The question addressed here is which of 14 crystals that contain oxygen has a volume per atom of 16.13 Å³, within 0.20 Å³. The volume per atom is calculated with PBE+U in VASP 6.6.1, one candidate at a time. Prior to the search, the mean atomic mass of each candidate is known. These values are given below.

```
candidate             mean atomic mass (u)
NaVPbO4 (Pnma)                        49.3
MgNi2O4 (I4_1/amd)                    29.4
V2CoO6 (P-1)                          28.5
MnCdGeO5 (C2/c)                       40.0
Cr2Hg2OF6 (I4_1/amd)                  57.7
Ta2CdCoO7 (Ima2)                      58.7
Ba3CrCdO6 (R-3c)                      61.1
YNbMn2O6 (P2_1/c)                     38.8
LiMn3Co4O12 (Im-3)                    30.0
Lu3YV4O16 (C222)                      44.7
Mn3PdO7 (P2_1/m)                      34.8
V3InO7 (P2_1/m)                       34.5
Mn4Bi2O11 (C2/m)                      47.9
CrCoAg2O4 (C2/m)                      48.8
```

Earlier results for crystals that contain oxygen show that those with a higher mean atomic mass mostly have a larger volume per atom. This guides the choice of candidates.

The first crystal calculated is CrCoAg2O4, with the result 11.32 Å³. As the value falls short of the target, the next candidate is chosen with a higher mean atomic mass. This is Ba3CrCdO6 (61.1 u), which yields 16.15 Å³. Having reached the target after two runs, the search ends with this crystal.